Which of the 10 crystals of space group F-43m reaches a band gap of 1.913 eV, within 0.200 eV? We answer this by calculating candidates one at a time with B3LYP in VASP 6.6.1. The crystal structures were relaxed beforehand with r2SCAN, a different method from the one used for these values.

Below is the mean atomic mass of each candidate, which is available before any of the new calculations.

| candidate | mean atomic mass (u) |
|---|---|
| BaSrZrTiO6 | 46 |
| Sc4MnZnSe8 | 67 |
| LaTiAlPbO6 | 52 |
| LaTiAlGeO6 | 38 |
| LaTiAlSnO6 | 43 |
| BaSrTaAlO6 | 53 |
| ZrSiO4 | 31 |
| MgSc4ZnSe8 | 64 |
| Ga7InSb8 | 99 |
| BaLaTiAlO6 | 45 |

For crystals of space group F-43m, previous results suggest that the mean atomic mass and the band gap tend to move in opposite directions: a higher mean atomic mass mostly means a smaller band gap. The search makes use of this.

Our first calculation was for Ga7InSb8. Its band gap is 0.749 eV. The target lies higher, so we went to a crystal with a lower mean atomic mass: Sc4MnZnSe8, at 67 u, which gives 1.570 eV. A straight line through the last two results puts the target at a mean atomic mass of about 54 u. Of the remaining candidates, BaSrTaAlO6 (53 u) comes nearest, and it gives 5.468 eV. Drawing a straight line through the last two results, we expect the target at a mean atomic mass of roughly 66 u. MgSc4ZnSe8, with 64 u, is the nearest remaining candidate and gives 1.855 eV. This crystal meets the target within the tolerance, so no further candidates were needed after four runs.